Finding the biaxial strain in the (111) plane that gives Ge (diamond) a target strain normal to the plane

At what biaxial strain in the (111) plane does the strain normal to the plane of Ge (diamond) come to 0.28 %, within 0.06 %? To find out, we ran Tersoff calculations in LAMMPS at several settings. The calculations can only be carried out at -1.6, -0.8, +0.8 and +1.6 %, so the answer has to come from among these settings.

The first run, at -1.6 %, gives 0.64 %. Our current value is too high. Physics points the way here: a crystal that is stretched in a plane usually gets thinner across it. Following that, we moved to +0.8 % and obtained -0.29 %. Drawing a straight line through the last two results puts the target near -0.67 %, so we run at -0.8 %, the closest setting available, and get 0.31 %. This meets the tolerance, and the search is finished.